Among 9 crystals of three elements, which one has a Young's modulus of 66.12 GPa? The tolerance is 9.00 GPa. Candidates are calculated one after another with SevenNet-l3i5 in SevenNet.

Earlier calculations give the volume per atom for every candidate. The following table lists them.

| candidate | structure | volume per atom (Å³) |
|---|---|---|
| AgHF2 | R-3m | 14.91 |
| Zn3AsP | P-6m2 | 20.61 |
| La2Zr2O7 | Fd-3m | 14.69 |
| TiVN2 | P4/mmm | 9.28 |
| Hf3Si3N8 | R3 | 11.70 |
| Rb2Zr2O5 | P4/mmm | 17.35 |
| SiGe2Pb | P-4m2 | 27.03 |
| CoNi3Cu8 | Pm-3m | 13.61 |
| YCr2B6 | Immm | 9.20 |

Earlier results for crystals of three elements show that those with a larger volume per atom mostly have a lower Young's modulus. This trend guides the choice of candidates.

The calculation for Hf3Si3N8 comes first. It yields 180.25 GPa. Too high, so we move to a larger volume per atom. The candidate is Rb2Zr2O5, at 17.35 Å³. The calculation yields 95.78 GPa. The target is estimated at a volume per atom of about 19.33 Å³ by a straight line through the last two points, and Zn3AsP, with 20.61 Å³, is the closest remaining choice. It gives 59.85 GPa. This is the crystal that was looked for. No further candidates need to be checked.